**Finding a target density among crystals that contain oxygen**

The question is which of 12 crystals that contain oxygen has a density of 8.210 g/cm³, within 0.200 g/cm³. The density is calculated for one candidate at a time with PBE in CP2K.

Known values of mean atomic mass for all candidates are given in the following table.

```
candidate             mean atomic mass (u)
NaLiAlCoO4 (Cm)                      22.48
Cd3WPb3Sb2O14 (P321)                 70.01
Zr2HfSnO8 (I-42m)                    50.64
LuAlO3 (R-3c)                        49.99
Li2Mg2CO (R3m)                       15.08
NbWO4 (I-4m2)                        56.79
CaTiSO2 (P3m1)                       30.40
SiGeO4 (I-4)                         27.45
HfSi2O6 (C222)                       36.74
RbNbO3 (P4mm)                        45.27
Zr3TiO8 (Amm2)                       37.46
SrZrO3 (I4/mcm)                      45.37
```

Previous calculations on crystals that contain oxygen mostly show a higher density for those with a higher mean atomic mass. The search was guided accordingly.

The search is started with Zr2HfSnO8. Its density is found to be 7.227 g/cm³.

Too low a value is found, so the search moves to a higher mean atomic mass. For NbWO4, with 56.79 u, 8.223 g/cm³ is obtained.

The target of 8.210 g/cm³ is met within the tolerance, so this crystal is the one that was looked for.